### Matching a target strain normal to the plane of SiGeO4 (Cmmm) through adjustment of the biaxial strain in the (001) plane

Calculations with PET-OMat-S+D3(BJ) in UPET 0.3.1 are used to find the biaxial strain in the (001) plane at which the strain normal to the plane of SiGeO4 (Cmmm) matches -0.8 %, with a tolerance of 0.2 %. Runs were possible at -3, -1.5, +1.5 and +3 % only, and the discussion below is confined to these settings.

A first run is made at +3 %, yielding -1.5 %.

At -1.5 %, the calculation gives 0.9 %. This setting was selected because the preceding value was too low and because a crystal that is stretched in a plane usually gets thinner across it.

A linear estimate based on the last two runs places the target near +1.7 %. The closest setting that can be used is +1.5 %, and there the result is -0.8 %.

This is sufficiently close to the target value of -0.8 %, and the search ends here.